We ask which of 15 crystals that contain scandium has a band gap of 0.62 eV, within 0.08 eV. We compute the band gap for one candidate at a time with LDA in CP2K. For each candidate, the mean nearest-neighbour distance is known from previous calculations. These values are shown below.

```
candidate           mean nearest-neighbour distance (Å)
ScSb3Te2Se4 (R3m)                                2.8332
Sc4N3F3 (C2)                                     2.0480
Sc3AlN4 (Imm2)                                   2.0276
ScTe (NiAs type)                                 2.8860
Sc2GaBN4 (Pm)                                    1.7795
ScAl2N3 (P-3m1)                                  1.9703
ScBN2 (R3m)                                      1.6881
Y2Sc5AlN8 (C222)                                 2.2059
Sc3Ti2N3O4 (I-4m2)                               1.9543
ScSbTe3 (R3m)                                    2.8984
La2Sc2InN5 (C2/m)                                2.2946
Sc2CdS4 (spinel)                                 2.5018
ScAlBi2O6 (P-6m2)                                2.0300
Sc2AlGaSe6 (R3)                                  2.5516
ScP (zinc blende)                                2.5183
```

Previous results on crystals that contain scandium indicate that the band gap is mostly smaller where the mean nearest-neighbour distance is larger. The search relies on this trend.

We start with ScSb3Te2Se4, which gives 0.48 eV. The result is too low. We therefore pick a crystal with a smaller mean nearest-neighbour distance: Sc2AlGaSe6, at 2.5516 Å. It gives 0.67 eV. With this result inside the tolerance, the search identifies this crystal and stops.